# Screening crystals of three elements for a target effective hole mass

Among 10 crystals of three elements, we seek one with an effective hole mass of 0.864 mₑ (within 0.040 mₑ). Candidates are calculated singly, with MS2 in GPAW, until one meets this. Each candidate's band gap, known from earlier work of this kind, is given in the table that follows.

| candidate | structure | band gap (eV) |
|---|---|---|
| InBN2 | P-4m2 | 0.909 |
| Al3As2P | P3m1 | 1.739 |
| MgIn2S4 | spinel | 2.259 |
| TaInPt | half-Heusler | 1.067 |
| CsLi3S2 | P-3m1 | 3.113 |
| HfPbO3 | cubic perovskite | 2.447 |
| Mg3Te2Se | P3m1 | 2.540 |
| HfPdGe | half-Heusler | 0.594 |
| NaLaSe2 | R-3m | 2.375 |
| AlIn2P3 | I-4m2 | 1.798 |

For crystals of three elements, previous results indicate that the effective hole mass is mostly larger where the band gap is larger. The search makes use of this when choosing the next crystal. For the first candidate, AlIn2P3, the effective hole mass comes out at 0.255 mₑ. The result is below the target. We therefore move to a larger band gap and take CsLi3S2 (3.113 eV), which gives 2.687 mₑ. Assuming a straight line through the last two results gives an estimated band gap of 2.127 eV. Of the candidates still open, MgIn2S4, with 2.259 eV, is closest. It gives 0.774 mₑ. The last two results, taken on a straight line, point to a band gap of about 2.299 eV. We therefore take NaLaSe2, whose band gap of 2.375 eV is nearest, and obtain 1.229 mₑ. At this point the search stops. To fit, a crystal would need a band gap somewhere between 2.259 eV and 2.375 eV, as the rule behind the search and the values obtained so far suggest. None of the untried candidates has a band gap in that interval. The nearest value was 0.774 mₑ, for MgIn2S4.